The question was what share of Si replaced by Sn brings the shear modulus of SiC (zinc blende) to 146 GPa, give or take 5 GPa. I searched for the answer with PET-OMAD-S in UPET 0.3.1. I can't choose the setting freely. The runs can be done at 0, 25, 50, 75 and 100 % and at no other values.

At 100 %, the first result was 80 GPa.
The value from my first run was too low, and that run had used the last setting available in that direction. That left one side only, so I tried 75 % and got 88 GPa.
I was heading the right way but hadn't reached the target, so I tried 50 % next. The result was 100 GPa.
The direction was right but the step too small, so the next run was at 25 %, which gave 145 GPa.
This is close enough to 146 GPa, and the search ended with that run.